Which strain along [1-100] under uniaxial stress gives SiC (P6_3mc) a mean nearest-neighbour distance of 1.8768 Å, within 0.0004 Å? Runs with Vashishta in LAMMPS are used to find it. Runs are available only at -1, -0.5, 0, +0.5 and +1 %.

Run one is at -0.5 % and gives 1.8810 Å.
The last result was too high. The next setting was chosen on the side indicated by a known effect. That effect is that stretching a crystal usually moves its atoms apart. With -1 %, the value is 1.8768 Å.
This value lies close enough to the target of 1.8768 Å. The search is complete.